At which strain along [1-100] under uniaxial stress does the band gap of Ga2SeS (P3m1) reach 0.719 eV, within 0.010 eV? You answer this with PBE+D3(BJ) calculations in VASP. You can run the calculation only at 0, +1, +2 and +3 %.

The search begins at 0 %, which gives 0.993 eV. The first value is too high, and the setting behind it already lies at the edge of the range. The remaining candidates all lie on one side, and +1 % comes next. It yields 0.902 eV. From a linear estimate, the target lies at about +3.0 %. You run the nearest setting, +3 %, which gives 0.716 eV. That meets the target within the tolerance. The search ends here, after three runs.

All runs from the steps above appear in the next table, in the order in which they were made.

```
strain (%)	band gap (eV)
0	0.993
1	0.902
3	0.716
```